Ti2Nb2CoRu3 (Fmmm): matching a target density by varying the biaxial strain in the (100) plane

We searched for the biaxial strain in the (100) plane that gave Ti2Nb2CoRu3 (Fmmm) a density of 8.88 g/cm³, within 0.01 g/cm³. The calculations used PET-OMat-S in UPET. Runs were possible only at -2.25, -1.5, -0.75 and 0 %.

The search began at 0 %, which gave 8.82 g/cm³.

So far the result was too low. It is known that stretching a crystal usually lowers its density. That pointed to −0.75 % as the next setting. The run gave 8.88 g/cm³.

This was within the tolerance. The search stopped.